The aim of this search is the biaxial strain in the (0001) plane that brings the density of states near the Fermi level of CdNiSe2 (R3m) to 0.739 states/eV per atom within 0.004 states/eV per atom. All runs use PBE in SIESTA 5.4.2. Runs are possible only at -0.8, 0, +0.8 and +1.6 %, so the answer has to come from these settings.

I started at +0.8 %, which gives 0.712 states/eV per atom.

That is too low, but from one run I cannot yet say which way the setting should change. A second run at +1.6 % gives 0.692 states/eV per atom.

On a linear estimate through the last two runs, the target lies at about −0.28 %. I used 0 %, the nearest available, and obtained 0.739 states/eV per atom.

This meets the target within the tolerance, so I concluded the search after three runs.

For reference, here are the runs from this report in the order in which I carried them out.

\begin{tabular}{lr}
\hline
strain (\%) & DOS within 0.2 eV of the Fermi level (states/eV per atom) \\
\hline
0.8 & 0.712 \\
1.6 & 0.692 \\
0 & 0.739 \\
\hline
\end{tabular}